# The strain along [001] under uniaxial stress at which Ba2TiSnO6 (Fm-3m) attains a prescribed uniaxial stress

Calculations with rigid-ion Morse, carried out in LAMMPS 22 Jul 2025, are used to find the strain along [001] under uniaxial stress at which Ba2TiSnO6 (Fm-3m) has a uniaxial stress of -3.72 GPa, to within 0.30 GPa. At settings other than -2, -1, +1 and +2 %, no runs could be done.

A first run is made at +2 %. It gives 2.95 GPa.

It is known that more stretching needs more tensile stress. With the current value too high, the search therefore moves to -1 %, where the result is -1.70 GPa.

A straight line through the last two runs reaches the target at about -2.3 %. The nearest available setting is -2 %, which gives -3.58 GPa.

The deviation from the target is now within the tolerance, and the search is concluded.

The runs described above are listed below in the order in which they were carried out.

\begin{tabular}{lr}
\hline
strain (\%) & uniaxial stress (GPa) \\
\hline
2 & 2.95 \\
-1 & -1.70 \\
-2 & -3.58 \\
\hline
\end{tabular}